### Strain along [010] under uniaxial stress needed for a target volume per atom in Mo2TeSe2S (Pm)

Target: a volume per atom of 20.75 Å³ for Mo2TeSe2S (Pm), within 0.02 Å³. Setting varied: strain along [010] under uniaxial stress. Method: r2SCAN+D3(BJ) in VASP. The data set covers -3, -2, -1 and 0 % and no other settings.

At 0 %, the first run gives 20.99 Å³. So far the result is too high. We know that stretching a crystal usually gives it more volume. This points to −1 %, which gives 20.87 Å³.

The last two runs give a linear estimate of about −2.0 %. The next run is at −2 %, the nearest available setting. It gives 20.74 Å³. This matches the target of 20.75 Å³ within the tolerance. The search stops after three runs.